**Finding the strain along [010] under uniaxial stress that gives Fe3Co5B4 (Amm2) its target volume per atom**

This memo tracks a search: for Fe3Co5B4 (Amm2), what strain along [010] under uniaxial stress brings the volume per atom to 8.870 Å³ within 0.006 Å³? Each run uses PET-OMat-S in UPET 0.3.1. For this study, runs are limited to 0, +1, +2 and +3 %, with nothing in between.

Starting point: 0 %, which gives 8.791 Å³.
So far the result is too low. We know that stretching a crystal usually gives it more volume, so that points to +1 % as the next setting. It gives 8.827 Å³.
From the last two runs, a linear estimate lands at about +2.2 %. The closest setting we can use is +2 %. Result: 8.866 Å³.
This one is within tolerance. +2 % gives 8.866 Å³ against a target of 8.870 Å³, found in three runs.

The runs described above are gathered in the following table, listed in the order they were run.

<table>
<tr><th>strain (%)</th><th>volume per atom (Å³)</th></tr>
<tr><td>0</td><td>8.791</td></tr>
<tr><td>1</td><td>8.827</td></tr>
<tr><td>2</td><td>8.866</td></tr>
</table>